This search determined the share of Sb replaced by As at which the lattice parameter c of BiSb (R3m) equalled 10.777 Å within 0.030 Å, using PBEsol in VASP 6.6.1. At no setting other than 0, 25, 50, 75 and 100 % was a run possible.

A first calculation at 50 % yielded 11.238 Å. With the result too high and no direction yet known, the next run was placed at 75 %. It gave 11.048 Å. The result had moved toward the target without reaching it, so 100 %, further in the same direction, was tried next and gave 10.796 Å. The target of 10.777 Å was thereby met within the tolerance, and the search ended after three runs.